The aim is to find the biaxial strain in the (010) plane that gives YScSi2O7 (C2) a mean nearest-neighbour distance of 1.7361 Å, to within 0.0005 Å. Runs with PBEsol in ABINIT settle the question. Runs are available only at the following settings: 0, +1, +2 and +3 %.

A first run at 0 % yields 1.7261 Å. The value so far is too low. Since stretching a crystal usually moves its atoms apart, the next setting to try is +1 %, and it gives 1.7296 Å.

From a straight line through the two latest results, the target should be reached at roughly +2.9 %. At +3 %, the nearest setting available, the result is 1.7364 Å. That is within the tolerance of the target, so the search ends after three runs in total.

The following table gathers every run described so far, listed in the order they were done.

| strain (%) | mean nearest-neighbour distance (Å) |
|---|---|
| 0 | 1.7261 |
| 1 | 1.7296 |
| 3 | 1.7364 |